**Finding the biaxial strain in the (0001) plane that gives LiNbO3 (R3c) a chosen minimum direct gap**

We want to find the biaxial strain in the (0001) plane at which LiNbO3 (R3c) has a minimum direct gap of 5.534 eV, give or take 0.004 eV. To find it, we run HSE06@PBE calculations in GPAW. The crystal structures had been relaxed beforehand with LDA. The available settings are limited to -3, -1.5, 0, +1.5 and +3 %.

We start at 0 % and get 5.494 eV.

Too low so far. To see which way the value moves, we make a second run at -3 %, which gives 5.532 eV.

This lies within the tolerance around the target of 5.534 eV, and the search stops after two runs.